The aim is to identify the biaxial strain in the (0001) plane for which the mean nearest-neighbour distance of CdPbTe2 (R-3m) equals 3.0496 Å to within 0.0020 Å. This is addressed by calculations with GPAW 26.7.0 at the PBEsol level. Runs can be carried out at -1.5, -0.75, 0, +0.75 and +1.5 % and at no other settings.

The initial run is performed at 0 % and gives 3.0577 Å. Because stretching a crystal usually moves its atoms apart, and the current value is too high, the search was moved to −0.75 %. There, 3.0501 Å was obtained. Since the deviation from 3.0496 Å is within the tolerance, this setting was accepted and the search was terminated after two runs.